The goal is a uniaxial stress of -5.1 GPa for FeSi2 (P4/mmm), within 0.5 GPa. We vary the strain along [100] under uniaxial stress and calculate each setting with PBE in VASP. We pick the answer from -1.5, -0.75, +0.75 and +1.5 %, because those are the only settings we can run.

We start at +0.75 % and get 2.2 GPa.

The current value is too high. Physics tells us that more stretching needs more tensile stress. On that basis we pick -1.5 % next and get -4.9 GPa.

This lies within the tolerance, so the search stops here after two runs.